Among 11 crystals that contain carbon, I'm looking for one whose band gap comes to 3.94 eV, within 0.20 eV. Method: r2SCAN+D3(BJ) in VASP 6.6.1, one candidate per run. Structures: relaxed earlier with PBEsol, then used as they were.

For reference, the mean atomic mass of each candidate, known beforehand:

| candidate | structure | mean atomic mass (u) |
|---|---|---|
| SiGeSnCO8 | Imm2 | 29.95 |
| Si2CO6 | C222 | 18.24 |
| Si2GeC | R3m | 35.20 |
| Al2CS | P3m1 | 24.51 |
| Si2PbC3 | P3m1 | 49.90 |
| Si7C5 | P3m1 | 21.39 |
| ZnCdC2O6 | R-3 | 29.78 |
| GePb2C | R3m | 124.76 |
| CaH2CClO3 | C2/m | 17.19 |
| CdCN2 | I-42d | 38.11 |
| Ge5PbC6 | P3m1 | 53.53 |

Past results on crystals that contain carbon point one way. A higher mean atomic mass usually comes with a smaller band gap, and that helps decide what to try.

Starting with GePb2C, the calculated band gap is 0.00 eV. Too low. Going to a lower mean atomic mass, I picked Ge5PbC6 (53.53 u), which gives 1.19 eV. That's too low, so next is a crystal with a lower mean atomic mass: CaH2CClO3, at 17.19 u. It gives 3.96 eV. So this crystal is the one, and no further candidates need checking.